The task: find the strain along [0001] under uniaxial stress at which Cs3BrCl2 (P-6m2) has a minimum direct gap of 4.45 eV, within 0.01 eV. We use PBEsol in Quantum ESPRESSO for each run. Only a fixed set of settings can be run: -0.8, 0, +0.8 and +1.6 %.

We start at 0 %. The result is 4.48 eV.

That is too high. One run does not tell us which way to go, so we try a second setting, -0.8 %. It gives 4.52 eV.

Draw a straight line through the last two results. It hits the target near +0.60 %. We run at +0.8 %, the closest setting we have, and get 4.45 eV.

That falls within the tolerance. We are done after three runs.